### The volume per atom of crystals that contain strontium and the search for a target value

Task: find which of 10 crystals that contain strontium has a volume per atom of 23.148 Å³ within 0.400 Å³, calculating the volume per atom with WC in SIESTA for one candidate at a time. The mean atomic mass, already known, is listed for each candidate:

```
candidate           mean atomic mass (u)
SrCaPt3O8 (R3m)                    64.69
Sr2HfTiO6 (I4/m)                   49.76
Sr3Ca4 (Cm)                        60.45
Sr2TiVO6 (P4/mmm)                  37.00
SrC2 (P-1)                         37.21
BaSrTi2O6 (I4mm)                   41.67
Sr2NbSnO6 (P4/mmm)                 48.29
BaSrF4 (P4/mmm)                    50.16
Sr2HfPbO6 (I4/m)                   65.69
Sr2TiTaO6 (P4/mmm)                 50.01
```

Guide: for crystals that contain strontium, earlier results show a larger volume per atom mostly where the mean atomic mass is higher. For Sr3Ca4, tried first, the volume per atom comes out at 43.089 Å³. The result is too high. Sr2TiVO6, with the lower mean atomic mass of 37.00 u, follows and gives 11.532 Å³. A straight line through the last two results puts the target at a mean atomic mass of about 45.63 u. Nearest among those left is Sr2NbSnO6 (48.29 u), which gives 13.620 Å³. The result is too low. BaSrF4, with the higher mean atomic mass of 50.16 u, follows and gives 17.778 Å³. Result: none found. The results so far and the search rule place the wanted mean atomic mass between 50.16 u and 60.45 u, but no untried candidate lies in that range. Closest: BaSrF4, with 17.778 Å³.